The task is to find which of 12 crystals that contain cadmium has a mean nearest-neighbour distance of 2.5408 Å, within 0.0200 Å. We calculate the mean nearest-neighbour distance for one candidate at a time with optB88-vdW in CP2K 2026.2.

We already know the mean atomic mass of all candidates. Here it is:

```
candidate       structure  mean atomic mass (u)
Cd6Te3Se2S           P3m1                103.94
Cd3Br4F2           I4/mmm                 77.20
ZnCdSn2As2P2           P1                 78.38
CdGeAs2             I-42d                 83.72
Zn3Cd3Se5S           P3m1                 80.02
CdO           zinc blende                 64.20
CdSiAs2             I-42d                 72.58
CdCN2                R-3m                 38.11
CdS                P6_3mc                 72.23
Cd5Hg2Te6Se          Imm2                129.13
MgCdS2             P4/mmm                 50.21
CaCd2As2            P-3m1                 82.95
```

Within crystals that contain cadmium, earlier results link the two properties. Crystals with a higher mean atomic mass mostly have a larger mean nearest-neighbour distance, and we pick the next candidate with this in mind. The first candidate is Cd5Hg2Te6Se, and its mean nearest-neighbour distance comes out as 2.8255 Å. Too high. We pick CdGeAs2, whose mean atomic mass is lower at 83.72 u, and obtain 2.5489 Å. That matches the target within the tolerance, and the search ends with this crystal.